Which of 8 crystals that contain aluminium has a density of 8.206 g/cm³, within 0.200 g/cm³? The density is calculated with SG4 in VASP, one candidate at a time.

For each candidate, the mean atomic mass is already available:

```json
[
  {"candidate": "Al6Co2RhRu3 (Cmmm)", "mean atomic mass (u)": 57.16},
  {"candidate": "Al2CoRu (P4/mmm)", "mean atomic mass (u)": 53.49},
  {"candidate": "AlAu (P4/nmm)", "mean atomic mass (u)": 111.98},
  {"candidate": "Al6AsN5 (P31m)", "mean atomic mass (u)": 25.57},
  {"candidate": "Al7Ru (Cmmm)", "mean atomic mass (u)": 36.24},
  {"candidate": "Al3NiCuPt (Amm2)", "mean atomic mass (u)": 66.38},
  {"candidate": "AlGaSbAs (Pmm2)", "mean atomic mass (u)": 73.35},
  {"candidate": "Al5Rh (I4/mcm)", "mean atomic mass (u)": 39.64}
]
```

For crystals that contain aluminium, earlier results link a higher mean atomic mass to a higher density in most cases. The choice of the next candidate follows this trend.

1. First comes Al2CoRu. Its density is 7.221 g/cm³.
2. To raise the result, a crystal with a higher mean atomic mass is taken: Al3NiCuPt (66.38 u). Its result is 8.303 g/cm³.

This is the crystal that was looked for, and the search stops here.